### Searching crystals that contain aluminium for a given band gap

Exercise: which of 9 crystals that contain aluminium has a band gap of 4.010 eV, within 0.080 eV? The band gap is calculated with SCAN in GPAW 26.7.0, one candidate at a time. The structures had been relaxed beforehand with a different method, PBEsol. The mean atomic mass of each candidate is already known:

```
candidate              mean atomic mass (u)
AlGa2P3 (P3m1)                        43.23
MnAlFePt (F-43m)                      83.21
AlAgSeS (I2_12_12_1)                  61.47
Al2AsP (Pmn2_1)                       39.96
GaAlSb2 (P-4m2)                       85.06
AlGa3O6 (R3)                          33.21
AlGaAu (half-Heusler)                 97.89
Sc4AlGaN6 (P4/mmm)                    30.05
ScAlGaInS6 (Cm)                       44.88
```

Use the trend found earlier for crystals that contain aluminium: a higher mean atomic mass mostly means a smaller band gap.

Calculating AlAgSeS first yields a band gap of 2.041 eV.

Too low, so the next pick has a lower mean atomic mass: AlGa3O6, 33.21 u, giving 3.993 eV.

This is the one looked for. It agrees with 4.010 eV within the tolerance.